**A search of crystals that contain bismuth for a specified elastic constant C12**

Using MACE-MPA-0 in MACE 0.3.16, we compute the elastic constant C12 of 9 crystals that contain bismuth one by one until a candidate reaches 47.41 GPa within 3.00 GPa. Earlier calculations give the following values of formation energy for the candidates.

| candidate | structure | formation energy (eV/atom) |
|---|---|---|
| YScBi2O6 | R3 | -2.47 |
| Ni2SnBi | P-6m2 | -0.12 |
| KLiNbBiO6 | R3 | -1.89 |
| NaTa2BiO6 | Fm-3m | -2.33 |
| Zn4Bi3Sb | P-6m2 | 0.09 |
| Zr2AuBiO6 | P4/mmm | -2.18 |
| Zr5Bi3P | P6_3/mcm | -0.66 |
| CsBi2 | cubic Laves | -0.29 |
| Ca2CuBiO4 | P4/mmm | -1.71 |

The choice of candidates follows a trend seen in earlier results for crystals that contain bismuth. In these, a higher formation energy usually comes with a lower elastic constant C12. For Ni2SnBi, the first candidate, the calculation gives 75.32 GPa. To bring the value down, we move to Zn4Bi3Sb, which has a higher formation energy (0.09 eV/atom). Its result is 45.71 GPa. This makes it the crystal sought, and the search stops here.